Determination of the biaxial strain in the (0001) plane at which CuAuSn2 (P-3m1) attains a specified in-plane stress

At what biaxial strain in the (0001) plane does the in-plane stress of CuAuSn2 (P-3m1) reach -1.0 GPa, within 0.2 GPa? Calculations with PET-MAD-S 1.6 in UPET are used to answer this. Only the settings -1.6, -0.8, +0.8 and +1.6 % may be used for the runs.

The first calculation, at +1.6 %, yields 2.2 GPa. The last value was too high, and more stretching needs more tensile stress. Accordingly, -0.8 % is tried next and yields -1.1 GPa. The result meets the target within the tolerance, and the search stops here, after two runs. Interpolated between the calculated points, a value of exactly -1.0 GPa lies at about -0.727 %.